Using PBEsol in Quantum ESPRESSO 7.5, I searched for the strain along a shortest lattice vector under uniaxial stress at which ZrHf2Se2S4 (single layer) has a minimum direct gap of 1.086 eV, within 0.010 eV. My runs can be set up at 0, +0.8, +1.6 and +3.2 % and nowhere else.

My first run was at +0.8 %, and the result is 0.960 eV. That is too low, and one run does not show which way to go, so I made a second run at +1.6 %. It gives 1.034 eV.

The last step went the right way but not far enough, so I ran +3.2 %, further on. It gives 1.084 eV. The result meets the target of 1.086 eV within the tolerance, so the search ends after three runs.